For CrRh3 (Cu3Au type), we look for the share of Rh replaced by Pt at which the lattice parameter a equals 3.744 Å within 0.001 Å. Each run uses PBEsol in the unnamed code. We can run the calculation only at 0, 4.17, 8.33 and 16.67 %.

The first run, at 0 %, gives 3.739 Å.
The search begins at one end of the available settings. The result lies below the target, which points the search inward. The run with 4.17 % follows and gives 3.744 Å.
This meets the target 3.744 Å within the tolerance and ends the search after two runs.